Which of these 10 crystals of three elements has an effective hole mass of 0.361 mₑ, within 0.010 mₑ? We'll check them one by one, using LDA in GPAW 26.7.0. Structures first, then these numbers. The structures were relaxed with HSE06. Here is what earlier calculations give for the minimum direct gap of each candidate.

| candidate | structure | minimum direct gap (eV) |
|---|---|---|
| MgWN2 | P6_3/mmc | 1.71 |
| GaAlAs2 | P3m1 | 0.72 |
| ScCuSe2 | R-3m | 1.40 |
| Sc2TeS2 | Immm | 1.11 |
| MgPbP2 | I-42d | 0.35 |
| ScCuS2 | R-3m | 1.75 |
| GaAlP2 | P3m1 | 1.46 |
| Li9BiSb2 | Immm | 0.73 |
| BaW2S6 | C2/m | 0.87 |
| Ba2SrS3 | Immm | 2.18 |

Earlier results on crystals of three elements tell us something. Minimum direct gaps and effective hole masses mostly rise together there. A larger minimum direct gap points to a larger effective hole mass. That guides the search.

The first run is MgPbP2, and it gives 0.134 mₑ. Too low. So next we want a larger minimum direct gap. That's Sc2TeS2, at 1.11 eV. It gives 0.251 mₑ. Linear estimate: a minimum direct gap of about 1.82 eV. Closest remaining: ScCuS2, at 1.75 eV. Value: 0.460 mₑ. From the last two points, a straight line gives a minimum direct gap of roughly 1.45 eV. GaAlP2 is closest among the rest, at 1.46 eV. We get 0.313 mₑ. That's below the target. We go for a larger minimum direct gap: MgWN2, with 1.71 eV. Result: 0.364 mₑ. That is within the tolerance of the target. So we have found it, after five runs.